### Finding the strain along [001] under uniaxial stress at which NaBr (rock salt) reaches a given uniaxial stress

We seek the strain along [001] under uniaxial stress at which NaBr (rock salt) has a uniaxial stress of −0.55 GPa, to within 0.10 GPa. The uniaxial stress is calculated with r2SCAN+D3(BJ) using GPAW 26.7.0. Consider only -2, -1, +1 and +2 %, since runs at any other setting are not possible here.

Start with −2 %. The result is −1.18 GPa. The value so far is too low. Since more stretching needs more tensile stress, the next setting is +1 %. It gives 0.49 GPa. Drawing a straight line through the last two results puts the target near −0.9 %. The closest setting available is −1 %. It gives −0.55 GPa. Since this agrees with the target −0.55 GPa within the tolerance, the search stops here.